This part records a search among 14 crystals that contain indium for a maximum zone-centre phonon frequency without LO shift of 151.6 cm⁻¹, within 20.0 cm⁻¹. Each candidate was calculated on its own with r2SCAN in the unnamed code. Each candidate is listed below with its mean atomic mass, known in advance.

\begin{tabular}{lrr}
\hline
candidate & structure & mean atomic mass (u) \\
\hline
LiInTe2 & R3m & 94.24 \\
Sc2AlIn2N5 & R3m & 41.66 \\
GaIn2Sb2As & Imm2 & 102.97 \\
AlGaIn2P4 & R3m & 56.28 \\
InN & Pa-3 & 64.41 \\
AlInP2 & Pmn2\_1 & 50.94 \\
GaIn2AsN2 & Imm2 & 67.05 \\
GaInAsP & Pmc2\_1 & 72.61 \\
InAuPd2 & P3m1 & 131.16 \\
Ga2InN3 & Imm2 & 49.38 \\
InSn & NiAs type & 116.76 \\
InPd & CsCl type & 110.62 \\
Al2In2BiAs3 & Amm2 & 89.67 \\
AlIn4N5 & R3m & 55.63 \\
\hline
\end{tabular}

The choice of candidates follows earlier results for crystals that contain indium: there, those whose mean atomic mass is higher mostly have a maximum zone-centre phonon frequency without LO shift that is lower. For the first candidate, InSn, I obtained 122.6 cm⁻¹. To bring the value up, I turned to a crystal with a lower mean atomic mass. That was InPd, at 110.62 u, which gave 139.6 cm⁻¹. Since this result is within the tolerance, I stopped here. This is the crystal the search was for.